Screening crystals of space group R3m for a given effective electron mass

Aim: among 10 crystals of space group R3m, find one with an effective electron mass of 0.8 mₑ (tolerance 0.1 mₑ). Each candidate is calculated in turn with PBE, using GPAW. From previous calculations, the minimum direct gap of each candidate is as follows.

| candidate | minimum direct gap (eV) |
|---|---|
| BaZrHfSnO6 | 3.3 |
| K4ZnSbAs | 0.8 |
| AlBSbAs | 1.1 |
| NaBiTeSe | 1.3 |
| Si7Ge3 | 0.9 |
| B2PN | 1.3 |
| SiSnC2 | 2.1 |
| Zr2Rh2BiSb | 1.4 |
| InAlN2 | 0.8 |
| Cs2GaTlI3F3 | 1.3 |

Earlier results for crystals of space group R3m show that those with a larger minimum direct gap mostly have a larger effective electron mass. Used this to choose the next candidate. For SiSnC2, taken first, the calculated effective electron mass is 0.3 mₑ. Too low, so next a crystal with a larger minimum direct gap: BaZrHfSnO6 (minimum direct gap 3.3 eV), which gives 0.8 mₑ. Match found: this is the crystal that was looked for. Search closed.